The task is to find, among 15 crystals of space group C2/m, one whose band gap is 1.9 eV within 0.2 eV. Candidates are calculated one by one with HSE06@PBE, using GPAW 26.7.0. The structures used here are those obtained from a preceding relaxation with r2SCAN. The table below lists the mean atomic mass of each candidate, which is already known.

| candidate | mean atomic mass (u) |
|---|---|
| CdPb3Se4 | 131 |
| YGaN2 | 47 |
| Mg4HfSiO8 | 31 |
| SiGe | 50 |
| ZrO2 | 41 |
| Zr2Al2O7 | 32 |
| Si7Sn | 39 |
| Mg3Zn2Pb3S8 | 68 |
| KAu3S2 | 116 |
| Zn2As2O7 | 36 |
| Ge3PbO8 | 46 |
| Na2LaYO4 | 42 |
| Al3In5N8 | 48 |
| NbAlO4 | 31 |
| YGaO3 | 41 |

In the search that follows, one guide is the trend seen earlier for crystals of space group C2/m: where the mean atomic mass is higher, the band gap is mostly smaller.

A first calculation, for ZrO2, yields a band gap of 6.3 eV.

Since the value exceeds the target, the search moves to KAu3S2, whose mean atomic mass of 116 u is higher. Its result is 2.0 eV.

Here the target of 1.9 eV is met, and the crystal in question has been found after two runs.